Which of 16 crystals of space group Pm has a maximum atomic spin moment of 1.8 μB, within 0.1 μB? Each candidate is calculated in turn. The calculations use PBEsol in Quantum ESPRESSO. For each candidate, the density of states near the Fermi level is known from previous calculations. The table collects these values.

```
candidate     DOS within 0.2 eV of the Fermi level (states/eV per atom)
Co6NiRh                                                           1.122
Co3Ni3Pt2                                                         1.116
CoRu3Si2Ge2                                                       0.670
Fe3NiB4                                                           0.588
Fe3CoB4                                                           0.699
MnFe3NiPd                                                         1.241
Al5CoCuPt2Ir                                                      0.337
CoAgPdSn                                                          0.893
V2CoPtSi4                                                         0.496
TiAl3N4                                                           0.326
FeCo2Pd5                                                          0.899
Co3Ni3Si2Ge                                                       0.867
Fe2CoNiB4                                                         0.533
ZrVW2Si4                                                          0.701
Co3IrSi4                                                          0.428
Al5CoNi2CuIr                                                      0.374
```

Earlier results cover crystals of space group Pm. In them, a larger maximum atomic spin moment usually accompanies a higher density of states near the Fermi level. That trend guides which candidate comes next. The search starts with CoRu3Si2Ge2. The result is 0.5 μB. The value falls short. A higher density of states near the Fermi level should help. Co3Ni3Pt2 has 1.116 states/eV per atom and gives 1.9 μB. It matches the target of 1.8 μB. The search stops after two runs.